The candidates are 13 single layers, and the target is a work function of 7.8 eV, within 0.1 eV. Calculations with rev-vdW-DF2 in VASP treat them one at a time. The following table collects the mean nearest-neighbour distance of each candidate from earlier calculations.

```
candidate  mean nearest-neighbour distance (Å)
MnFeP2S6                                2.1432
CuO2                                    1.9291
Ni2SbTe2                                2.5756
VWS4                                    2.3666
Ti2PTe2                                 2.5945
ZrHfTe2S2                               2.6564
FeClO                                   2.0493
FeNi2Br6                                2.5454
TaWS4                                   2.4316
WMoTe4                                  2.7301
CrAsSe4                                 2.4933
NbWS4                                   2.4270
NbWTe4                                  2.7495
```

The choice is guided by earlier results for single layers: in these, a larger mean nearest-neighbour distance mostly comes with a smaller work function.

FeClO comes first and gives 6.6 eV. The value is too low, which points to a smaller mean nearest-neighbour distance. The next candidate, CuO2 at 1.9291 Å, gives 7.8 eV. This is the crystal that matches 7.8 eV, found after two runs.